The aim is to find the pressure at which the mean nearest-neighbour distance of Si9Ge (Cm) reaches 2.345 Å, within 0.002 Å. This is determined by calculations with PBEsol in GPAW 26.7.0. The runs are restricted to the settings 0, 1.5, 3 and 6 GPa.

The search was started at 0 GPa, where a value of 2.358 Å was obtained. It is known that pressure usually brings the atoms closer together. Because the current value is too high, 3 GPa was chosen next, and it yielded 2.334 Å. A linear estimate from the last two results places the target near 1.6 GPa. The closest available setting is 1.5 GPa, which gave 2.346 Å. This is within the tolerance of the target, and the search was ended after three runs.